Here the mean nearest-neighbour distance of Ca2TiMnO6 (P4/mmm) should come out at 2.0023 Å, within 0.0020 Å. The unknown is the pressure. We search for it with LDA runs in VASP. The available settings are 0, 4, 8 and 12 GPa. No others can be run.

A first calculation at 8 GPa gives 1.9808 Å.
The result so far is too low. Physics gives a guide here: pressure usually brings the atoms closer together. Following it, we choose 0 GPa and obtain 2.0029 Å.
That is close enough to 2.0023 Å. The search stops after two runs.